I search 11 crystals of space group P2/m that contain cobalt for a density of states near the Fermi level of 0.701 states/eV per atom, allowing 0.020 states/eV per atom. One candidate at a time, I compute the density of states near the Fermi level with PBEsol in FLEUR MaX-R8.1. All structures were first relaxed with PBE, and I used them as they were.

Known in advance is the mean atomic mass of each candidate, as follows.

```
candidate   mean atomic mass (u)
Fe2CoPd                       69
MnFeCo2                       57
AlCoCu2                       53
MnCoB8                        20
Fe2CoCu                       59
MnFe2CoPt2                   103
AlCo                          43
MnCo3                         58
MnFe2CoNi2                    57
CoCu2Ag                       73
Fe2CoPt                       91
```

In earlier results for crystals of space group P2/m that contain cobalt, the density of states near the Fermi level is mostly higher when the mean atomic mass is higher. This tells me which candidate to try.

1. For CoCu2Ag, my first candidate, I obtain 0.862 states/eV per atom.
2. The value is too high, so the next candidate is MnCo3, with a lower mean atomic mass of 58 u. It yields 1.217 states/eV per atom.
3. This is against the rule of thumb: MnCo3 lies further from the target. Other factors besides the mean atomic mass matter, so I keep searching. To bring the value down I need a lower mean atomic mass, so I calculate MnCoB8 (20 u) and find 0.394 states/eV per atom.
4. Linear estimate: a mean atomic mass of about 34 u. Among the remaining crystals AlCo is closest, with 43 u, and I find 0.690 states/eV per atom.

This crystal is the answer, and I need no further candidates.